### Adjustment of biaxial strain in the (001) plane to set the mean nearest-neighbour distance of Cu2AgAu (Pmm2)

At which biaxial strain in the (001) plane does the mean nearest-neighbour distance of Cu2AgAu (Pmm2) come to 2.727 Å, within 0.002 Å? Runs with PBE in CP2K 2026.2 were made to find out. Only the settings -1, -0.5, 0, +0.5 and +1 % were available for the runs.

At 0 %, the first run gave 2.738 Å.

With the value so far too high, the search moved to the side indicated by the physics, because stretching a crystal usually moves its atoms apart. The run at -1 % gave 2.722 Å.

A linear estimate from the last two runs put the target at about -0.69 %. The run was made at -0.5 %, the nearest available, and gave 2.730 Å.

Neither -1 % nor -0.5 %, adjacent among the available settings, gave a result within the tolerance, although 2.727 Å lay between their results. Interpolating linearly between the two suggested about -0.69 %. The better result came from -0.5 %, with 2.730 Å.